# Finding the biaxial strain in the (001) plane at which YAlO3 (Imma) reaches a chosen mean nearest-neighbour distance

For YAlO3 (Imma), the question is what biaxial strain in the (001) plane gives a mean nearest-neighbour distance of 1.9547 Å, within 0.0010 Å. Runs at different settings were calculated in VASP 6.6.1 with PBEsol. It should be kept in mind that runs are possible only at -2, -1, 0, +1 and +2 %.

The value at +2 %, the first setting tried, is 1.9675 Å. Because stretching a crystal usually moves its atoms apart, and the value at this point is too high, it makes sense to move to +1 %. This run gave 1.9610 Å. A linear estimate from the last two runs gives about 0.0 %. The next run is therefore made at 0 %, the nearest available setting, and gives 1.9546 Å. This is within the tolerance of the target, so the search ends here.